The task is to find, among 11 crystals of space group R-3, one whose band gap is 1.120 eV to within 0.080 eV. Each candidate is calculated in turn with r2SCAN in the unnamed code. Before these calculations, the structures had been relaxed with PBEsol, which is not the method used for the values here.

We do know one thing in advance: the mean atomic mass of each candidate, listed below.

```
candidate  mean atomic mass (u)
GaCuC2O6                  25.33
Al2O3                     20.39
TaW6N7                    98.72
CdSnO3                    55.82
TiAlBi2O6                 58.88
AlCuC2O6                  21.05
TiNiO3                    30.91
TaV6N7                    41.76
InCuC2O6                  29.84
TaRu6N7                   63.24
AlGaS3                    38.58
```

Earlier results for crystals of space group R-3 suggest a trend: a higher mean atomic mass usually comes with a smaller band gap. The choice of candidates follows this trend.

We begin with TaV6N7, which gives 0.000 eV. Too low. We therefore choose InCuC2O6, with a lower mean atomic mass of 29.84 u, and obtain 0.556 eV. We fell short, so next comes AlCuC2O6, whose mean atomic mass of 21.05 u is lower. Its result is 1.700 eV. From the last two results, a straight line suggests a mean atomic mass of roughly 25.51 u. Among the candidates still open, GaCuC2O6 is closest with 25.33 u. It gives 0.916 eV. After four runs, the search ends without a match. The results so far, together with the rule that guided the search, place the wanted crystal at a mean atomic mass between 21.05 u and 25.33 u, but none of the untried candidates falls in that range. The closest result was that of GaCuC2O6, at 0.916 eV.